Picking a crystal by its maximum zone-centre phonon frequency without LO shift from among crystals of space group R3m

Using PET-MAD-S 1.6 in UPET 0.3.1, I searched 11 crystals of space group R3m for a maximum zone-centre phonon frequency without LO shift of 334.8 cm⁻¹, within 20.0 cm⁻¹, one calculation at a time.

I started from earlier calculations, which provide the bulk modulus of every candidate, as listed below.

```
candidate	bulk modulus (GPa)
Zr3HfCN3	205
Al7As5P2	71
Si3Ge2Sn5	53
Al2PN	122
Ti2V2WC5	254
Sr2ClF3	46
Zn4Te3Se	50
AlB6P7	150
YSc2InN4	176
GaIn6As5N2	69
ZnSiN2	186
```

In earlier results for crystals of space group R3m, a higher bulk modulus is mostly paired with a higher maximum zone-centre phonon frequency without LO shift. I used that pattern to decide which candidate to try.

The first candidate is Al7As5P2, and its maximum zone-centre phonon frequency without LO shift comes out as 448.1 cm⁻¹.

The result is above the target, so I picked Sr2ClF3, whose bulk modulus is lower at 46 GPa. It gives 335.6 cm⁻¹.

This is the crystal I was looking for, and the search ends after two runs.